Our aim is to find the biaxial strain in the (0001) plane at which Al2SeS (P-6m2) has an electronic permittivity of 6.22, within 0.01. To this end we carry out a series of PBE+D3(BJ) calculations in VASP. The calculations, however, can be carried out only at 0, +0.8, +1.6 and +2.4 %, so any answer has to come from among these settings.

The first run, at 0 %, gives 6.36.

The first run was made at one end of the range of settings, and its value came out too high. Only settings on one side of it are left to try, so we turn next to +1.6 %, which gives 6.26.

The straight line through the two most recent runs crosses the target at about +2.24 %. Taking the closest available setting, +2.4 %, we find 6.23.

Since this is within the tolerance of the target, the search ends at this point.